Finding the share of Hf replaced by Zr that gives HfO2 (P4_2/nmc) a target mean nearest-neighbour distance

We determine the share of Hf replaced by Zr at which HfO2 (P4_2/nmc) has a mean nearest-neighbour distance of 2.0689 Å. The tolerance is 0.0010 Å. Calculations use PBEsol as implemented in VASP 6.6.1. Calculations are available only at 0, 25, 50, 75 and 100 %.

Our first run uses 50 % and returns 2.0597 Å. The first value is too low. To learn which way to move, we run at 0 %. This gives 2.0574 Å. The last step went the wrong way. We move to the other side, to 100 %. It gives 2.0769 Å. The results at 50 % and 100 % bracket the target. The next run uses 75 %, between the two. This yields 2.0682 Å. The target, 2.0689 Å, is thus met within the tolerance. In total the search took four runs.